Calculations with G0W0@PBE in VASP are made for one candidate at a time, to find which of 12 crystals that contain cadmium has a minimum direct gap of 0.92 eV within 0.10 eV. Relaxation of the structures had been carried out beforehand with PBE. Each candidate is listed below with its mean atomic mass, known in advance.

| candidate | mean atomic mass (u) |
|---|---|
| MgCdTe2 (P3m1) | 98.0 |
| MgCdSeS (Pmm2) | 61.9 |
| Zn3CdO4 (Cm) | 46.6 |
| Cd2SeS (P-4m2) | 84.0 |
| ZnCdHgS3 (P3m1) | 79.1 |
| CsCdCl3 (cubic perovskite) | 70.3 |
| MgZnCdTe3 (P3m1) | 97.5 |
| MgCdTeS (P3m1) | 74.1 |
| CdHF (half-Heusler) | 44.1 |
| Mg3CdO4 (Pm-3m) | 31.2 |
| KCdF3 (cubic perovskite) | 41.7 |
| MgCd2Te2Se (P3m1) | 97.2 |

It is known from earlier results for crystals that contain cadmium that the minimum direct gap is mostly smaller when the mean atomic mass is higher. The search is directed accordingly.

1. The first candidate is Mg3CdO4, for which a minimum direct gap of 4.62 eV is obtained.
2. As the value is too high, ZnCdHgS3 is calculated next, its mean atomic mass being higher at 79.1 u. The result is 0.91 eV.

The crystal sought is thus found after two runs.